Which of 12 crystals of two elements has a mean nearest-neighbour distance of 2.7440 Å, within a tolerance of 0.0100 Å? To answer this, the mean nearest-neighbour distance of individual candidates is calculated in turn with PBEsol in SIESTA. Each candidate is listed below together with its mean atomic mass, which is already known.

```
candidate  structure  mean atomic mass (u)
HfMo            Cmmm                137.22
AgS         I4_1/acd                 69.97
Nb4W3            R3m                131.88
NiRu          P4/mmm                 79.88
CuRh3           Pmmm                 93.07
ZrTe       NiAs type                109.41
Ta3Mo           P2/m                159.70
Li3N          P6/mmm                  8.71
AlAg            Cmmm                 67.43
ZrSe2          I-42d                 83.06
PdPt          P4/mmm                150.75
Cd3As2         Pn-3m                 97.41
```

For crystals of two elements, previous results suggest that the mean atomic mass and the mean nearest-neighbour distance tend to rise together: those with a higher mean atomic mass mostly have a larger mean nearest-neighbour distance. This serves as a guide in the present search. Starting with HfMo, the calculated mean nearest-neighbour distance is 2.7614 Å. To lower the result, a candidate with a lower mean atomic mass is selected, namely Nb4W3 (131.88 u). It yields 2.7393 Å. The result matches the target of 2.7440 Å within the tolerance, so this crystal is identified as the one sought.